Take Al2BN3 (P3m1). We change its pressure until the change in volume per atom is -1.774 %, within 0.200 %. The calculations are PBEsol, done in ABINIT. The catch is that runs exist for 3, 6, 9 and 12 GPa and for nothing in between.

At 6 GPa, the first run gives -2.468 %. Too low. With only one point, the direction is unclear. A second run at 9 GPa gives -3.597 %. The last two runs define a straight line. That line reaches the target around 4.2 GPa. So we go to 3 GPa, which gives -1.270 %. The search ends without a match. The results for 3 GPa and 6 GPa lie on either side of -1.774 %. These settings are neighbours, and neither is within the tolerance. 3 GPa is closest, with -1.270 %. Between them, a straight line crosses the target at about 4.3 GPa.